At which strain along [001] under uniaxial stress does the uniaxial stress of FeNi9Pt2 (P4/mmm) come to 1.717 GPa, within 0.300 GPa? We answer this with PET-OMat-S calculations in UPET. Calculations are only available at the following settings: -2, -1, +1 and +2 %.

At -2 %, the first run gives -2.988 GPa. So far the result is too low. We know that more stretching needs more tensile stress, and that points the search toward +1 %. The run with +1 % gave 1.597 GPa. That is inside the tolerance for a target of 1.717 GPa, so we stop after two runs.